At which biaxial strain in the (10-10) plane does the volume per atom of Mg (hcp) come to 22.025 Å³, within 0.070 Å³? We answer this with PBEsol calculations in VASP. Calculations are available only at -1.5, 0, +1.5 and +3 %.

Starting at 0 %, we obtain 22.468 Å³.

The value so far is too high. Since stretching a crystal usually gives it more volume, the next run used −1.5 %, which gave 21.979 Å³.

This result lies within the tolerance, which ends the search after two runs.

An interpolation between the runs puts the setting for exactly 22.025 Å³ at about −1.36 %.